The question considered here is which strain along [1-100] under uniaxial stress gives HfTaAl3C4 (P-6m2) a density of 7.789 g/cm³, to within 0.005 g/cm³. It is answered with SevenNet-l3i5 calculations carried out in SevenNet 0.13.0. The set of settings at which calculations were possible is limited to -1.6, -0.8, 0, +0.8 and +1.6 %.

The starting point is -0.8 %, for which the calculation returns 7.835 g/cm³.

Given that the present result is too high, and given that stretching a crystal usually lowers its density, the appropriate next setting is +0.8 %. It gives 7.789 g/cm³.

This lies within the tolerance around the target of 7.789 g/cm³, and the search ends after two runs.